**Which share of Te replaced by S gives Bi2Te3 (single layer) the wanted lattice parameter b**

Using UPET 0.3.1 with PET-OMat-S, runs for Bi2Te3 (single layer) at different values of share of Te replaced by S are made until the lattice parameter b comes within 0.03 Å of 7.24 Å. Available settings for the runs: 0, 33.3, 50, 83.3 and 100 %, and no others.

The search starts at 0 %, which gives 7.69 Å. With the starting run at the edge of the range and its value too high, all remaining candidates lie on one side. Result for 50 %: 7.25 Å. This meets the tolerance. Search finished.